Runs with PBE in VASP 6.6.1 are used to locate the pressure at which the band gap of BiFeO3 (R3c) equals 0.77 eV, within 0.03 eV. Only the following settings are open for runs: 0, 5, 10, 15 and 20 GPa.

Starting at 15 GPa, the result is 0.59 eV.

Result too low, direction unknown from one point. Run at 20 GPa gives 0.43 eV.

A linear estimate gives about 9.4 GPa. Run at 10 GPa, nearest possible: 0.75 eV.

That meets the target 0.77 eV within tolerance. Search stopped after three runs.